Search across 9 crystals of three elements. Target minimum direct gap: 1.73 eV ± 0.10 eV. Each candidate is run with WC in GPAW 26.7.0. These calculations start from structures relaxed with HSE06. The table lists the known mean atomic mass of each candidate.

```
candidate,structure,mean atomic mass (u)
SrGeF6,Fm-3m,34.3
ScAgO2,P6_3/mmc,46.2
Ge2Bi2Te5,Cm,133.5
AlSiP3,Pnma,29.6
ZnBeTe2,I-42d,82.4
Ca6SeS5,P-62m,40.0
AlInP2,P3m1,50.9
CdSn5S6,C2/m,74.9
CaGe2O5,C2/c,33.2
```

Earlier results for crystals of three elements show that a higher mean atomic mass mostly comes with a smaller minimum direct gap. This guides the choice of candidate. Starting with Ca6SeS5, the minimum direct gap comes out as 2.63 eV. Result too high. Next candidate AlInP2, mean atomic mass 50.9 u, higher than before. Result 1.52 eV. The last two points, joined by a straight line, reach the target at mean atomic mass ≈ 48.8 u. Next ScAgO2 (46.2 u): 2.63 eV. After three runs, the search stops here. The trend in the results and the search rule place the wanted mean atomic mass between 46.2 u and 50.9 u, and no untried crystal has a value there. The nearest was AlInP2's, at 1.52 eV.